### Crystals that contain iron: looking for a given maximum zone-centre phonon frequency without LO shift

Out of 10 crystals that contain iron, we want one whose maximum zone-centre phonon frequency without LO shift comes to 418.38 cm⁻¹, with a tolerance of 10.00 cm⁻¹. The maximum zone-centre phonon frequency without LO shift is computed with PBEsol in VASP, one candidate after another.

Earlier calculations give the mean nearest-neighbour distance for each of the candidates, as listed below.

| candidate | mean nearest-neighbour distance (Å) |
|---|---|
| FeSeS (Pmn2_1) | 2.2464 |
| Fe2CoGe (F-43m) | 2.4388 |
| ZnFe3 (Cu3Au type) | 2.5325 |
| InFeO3 (cubic perovskite) | 2.0244 |
| VFeSb (half-Heusler) | 2.4778 |
| TaFe2 (cubic Laves) | 2.5058 |
| V2CrFe (P4/mmm) | 2.4637 |
| AlFeBi2O6 (R3) | 1.9962 |
| Fe2PtSi (F-43m) | 2.5195 |
| MnFe3 (Cmmm) | 2.4009 |

Among crystals that contain iron, a larger mean nearest-neighbour distance mostly goes with a lower maximum zone-centre phonon frequency without LO shift, according to earlier results. That helps us decide which candidate to try. The first candidate is V2CrFe, and its maximum zone-centre phonon frequency without LO shift comes out as 358.00 cm⁻¹. Too low. We pick MnFe3, whose mean nearest-neighbour distance is smaller at 2.4009 Å, and obtain 333.55 cm⁻¹. The result for MnFe3 breaks the rule of thumb, a reminder that the mean nearest-neighbour distance is not the only factor. The search continues. We are below the target. The next crystal, FeSeS, has a smaller mean nearest-neighbour distance (2.2464 Å) and gives 411.71 cm⁻¹. This is the crystal we were looking for, so the search stops here.